At which biaxial strain in the (0001) plane does the minimum direct gap of ZnTe (P6_3mc) come to 1.84 eV, within 0.01 eV? The question was answered with r2SCAN calculations carried out in VASP 6.6.1. Runs are available at -1, 0, +1 and +2 % and at no other settings, which means the setting in question can only be one of these.

Starting at 0 %, the calculation gives 1.81 eV. Being too low, this value calls for a second run to settle the direction, made at +1 % and giving 1.75 eV. The previous step moved away from the target, so the calculation is repeated at -1 %, on the other side, giving 1.84 eV. This lies within the tolerance, so the search ends here after three runs.